Searching crystals of space group P4/mmm for a target elastic constant C13

We screened 9 crystals of space group P4/mmm for an elastic constant C13 of 48.39 GPa, within 2.00 GPa, by calculating one candidate at a time with PET-MAD-S 1.6 in UPET. Prior calculations supplied the formation energy for the candidates, which is tabulated as follows.

```
candidate  formation energy (eV/atom)
Mg2SnPCl3                     -1.2119
GaInSe2                       -0.4522
Al5AgWMo                      -0.0665
Mg3BN3                        -1.0207
AlSnS2F                       -1.4768
Lu6ZnPbC2                     -0.6031
TaNb2Ru9                      -0.1593
CsGeI2F                       -1.4853
TaVAl6                        -0.3510
```

For crystals of space group P4/mmm, earlier results indicated that the elastic constant C13 was mostly higher when the formation energy was higher. The choice of candidates followed this trend.

The search started with Lu6ZnPbC2 and obtained 42.53 GPa. As the result was too low, GaInSe2 followed, with a higher formation energy of -0.4522 eV/atom. It gave 35.65 GPa. The result for GaInSe2 moved away from the target, contrary to the rule of thumb, so the formation energy did not determine the outcome alone. The search continued. As the result was too low, TaVAl6 followed, with a higher formation energy of -0.3510 eV/atom. It gave 47.40 GPa. The target was met by TaVAl6, at 47.40 GPa, after three runs.